There are 13 crystals that contain nitrogen to choose from, and the aim is a density of 9.778 g/cm³, within 0.300 g/cm³. Each candidate's density is computed separately at the rev-vdW-DF2 level in CP2K. For each candidate, the mean atomic mass is available beforehand, as shown below.

```
candidate      structure  mean atomic mass (u)
Ga3B3AsN5           P3m1                 32.21
Re2N3F3               C2                 58.93
Al2GaInN4          P-42m                 36.82
Ta2NbWMo2C3N3         Cm                 75.72
Ge5SnN8              I-4                 42.42
Al2B2AsN3          P-6m2                 24.07
Nb3Al3N8              Pm                 33.69
YSc3Al2N6             Cm                 30.15
Ta2VCN2             Amm2                 75.48
Si2GeN4              R3m                 26.40
Y3InN4             Pm-3m                 54.70
ScN             P6_3/mmc                 29.48
ZrTiN2            P4/mmm                 41.78
```

Earlier results for crystals that contain nitrogen show that those with a higher mean atomic mass mostly have a higher density, and this guides the choice of candidate.

The first candidate is Y3InN4, whose density comes out at 6.305 g/cm³.

As the result falls short of the target, the next candidate should have a higher mean atomic mass. Ta2NbWMo2C3N3, with 75.72 u, yields 12.075 g/cm³.

The value lies above the target, and Re2N3F3, whose mean atomic mass of 58.93 u is lower, is tried next. The result is 7.786 g/cm³.

This is too low, so a crystal with a higher mean atomic mass is taken next: Ta2VCN2, whose mean atomic mass is 75.48 u. It gives 11.375 g/cm³.

After four runs, the search ends without a match. The rule that guided it, together with the values obtained, points to a mean atomic mass between 58.93 u and 75.48 u for a target of 9.778 g/cm³, but no candidate left untried lies in that range. Of the crystals computed, Ta2VCN2 came closest, with 11.375 g/cm³.